# Which of the crystals of space group R3m has the wanted Young's modulus

This search looks among 8 crystals of space group R3m for one with a Young's modulus of 104.05 GPa, within 5.00 GPa. Candidates are calculated one by one with MACE-MPA-0 in MACE. The mean nearest-neighbour distance of every candidate is known from earlier calculations. We list them below.

```
candidate  mean nearest-neighbour distance (Å)
TiGe2SnO6                                1.957
GeSnTeSe                                 2.853
HfWSiC                                   2.283
In5Au2Sb7                                2.804
Ti2Si3C5                                 1.945
CuGeSbSe                                 2.474
CoNi3Ag4                                 2.657
GeSnC3                                   1.928
```

We choose candidates using a trend in earlier results for crystals of space group R3m. In these, the Young's modulus is mostly lower when the mean nearest-neighbour distance is larger.

First, In5Au2Sb7 is calculated. The result is 24.25 GPa. This is under the target. Next is HfWSiC, with a smaller mean nearest-neighbour distance of 2.283 Å. The result is 162.09 GPa. A straight line through the last two results puts the target at a mean nearest-neighbour distance of about 2.502 Å. Of the candidates left, CuGeSbSe comes nearest, with 2.474 Å. It gives 51.83 GPa. This search closes without a result. The target is 104.05 GPa. The results so far place the wanted mean nearest-neighbour distance between 2.283 Å and 2.474 Å. No untried candidate has a value there. The best result was 51.83 GPa, for CuGeSbSe.